The aim is to find, by calculation with PBEsol in the unnamed code, the biaxial strain in the (10-10) plane for which the maximum zone-centre phonon frequency without LO shift of AlAgO2 (R-3m) equals 647.6 cm⁻¹ within 2.0 cm⁻¹. Calculations are available at 0, +0.8, +1.6 and +2.4 % and at no other settings.

Starting at 0 % gives a value of 693.4 cm⁻¹. Too high a value from the first run, made at the end of the available range, leaves only one direction open. The next run therefore uses +0.8 % and gives 677.7 cm⁻¹. Fitting a straight line to the last two runs gives an estimate of about +2.33 % for the target. With +2.4 % as the nearest available setting, the result is 647.7 cm⁻¹. This lies within the tolerance of the target, and the search ends after three runs.